### How the biaxial strain in the (11-20) plane sets the band gap of Zn4SeS3 (P3m1)

Using GPAW with PBEsol+D3(BJ)+SOC, we search for the biaxial strain in the (11-20) plane at which the band gap of Zn4SeS3 (P3m1) comes to 1.37 eV within 0.01 eV. All calculations start from structures that had already been relaxed with PBEsol. The choice is restricted to the settings 0, +0.5, +1 and +1.5 %, since runs are possible at these values only.

We start at 0 %, which gives 1.43 eV. Next came +0.5 %, which gave 1.39 eV. It was chosen because the first run, made at the outermost setting, had produced a value that was too high, leaving only the settings on one side. Going the right way, but not yet far enough, we take the next run at +1 % and obtain 1.33 eV. Between +0.5 % and +1 %, which sit next to each other among the available settings, the result crosses the target of 1.37 eV. Neither one falls within the tolerance, though, so the search stops without a match. +0.5 % comes closest with 1.39 eV, and a straight line between the two would hit the target near +0.67 %.